# Matching a target band gap among crystals of space group C2

Among 8 crystals of space group C2, we look for a crystal whose band gap equals 1.619 eV within 0.100 eV. Each candidate is calculated in turn with MGGAC in VASP 6.6.1. All crystal structures are relaxed beforehand with r2SCAN.

Each candidate's mean atomic mass, known in advance, appears in the table below.

```
candidate    mean atomic mass (u)
KInP2S7                        40
Zn4Si3GeAs8                    64
Al2Au2SeS3                     78
Zn2Si2SbAs3                    67
Na2Al2SeS3                     34
Zn2Si2Sb3As                    78
Al2Ag2SeS3                     56
Zn4SiGe3As8                    69
```

We rely on earlier results for crystals of space group C2, in which a higher mean atomic mass mostly accompanies a smaller band gap, to select among the candidates.

A first calculation for Al2Ag2SeS3 gives 2.805 eV. Since the result is too high, the next candidate has a higher mean atomic mass. For Zn2Si2SbAs3 (67 u), we obtain 1.562 eV. With 1.562 eV, Zn2Si2SbAs3 satisfies the target of 1.619 eV, and the search ends after two runs.